**Tuning the band gap of ZrHf2Se6 (single layer) through the share of Se replaced by S**

We ask at which share of Se replaced by S the band gap of ZrHf2Se6 (single layer) reaches 1.063 eV within 0.030 eV, and answer this with PBEsol calculations in VASP 6.6.1. We compute this quantity only at 0, 33.3, 66.7, 83.3 and 100 %.

The first run, at 66.7 %, gives 0.696 eV. This lies below the target, and one point cannot show how the value changes, so a second run follows at 0 %. It gives 0.374 eV. We reverse direction and run at 100 %, because the last step led away from the target, and obtain 1.056 eV. The result meets the tolerance, and no further runs are needed.